Among 10 crystals that contain lanthanum, we seek one whose Debye temperature is 695.35 K, within 10.00 K. Calculations with PBE in the unnamed plane-wave code check the candidates one at a time.

One property is known from the start: the mean atomic mass. The table lists it for every candidate.

| candidate | mean atomic mass (u) |
|---|---|
| LaInAu (P-62m) | 150 |
| LaSc2GaO6 (R3) | 39 |
| La2YAl3O9 (P4/mmm) | 39 |
| NaLaHf2O6 (Cmmm) | 61 |
| LaLu3S4 (Pm-3m) | 99 |
| La2TlCdAg4 (P4/mmm) | 128 |
| La2MgIn9 (P-3m1) | 111 |
| LaAl3Pt (I4mm) | 83 |
| Ba2LaSbO6 (C2/m) | 63 |
| La4Mg3Zn (Im-3m) | 87 |

Among crystals that contain lanthanum, a higher mean atomic mass mostly goes with a lower Debye temperature, according to earlier results. The search uses this to pick the next candidate.

We start with La2MgIn9. The result is 205.57 K. That is too low. So the next crystal should have a lower mean atomic mass. We pick La2YAl3O9, with 39 u. It gives 689.16 K. So the search has found its crystal. It took two runs.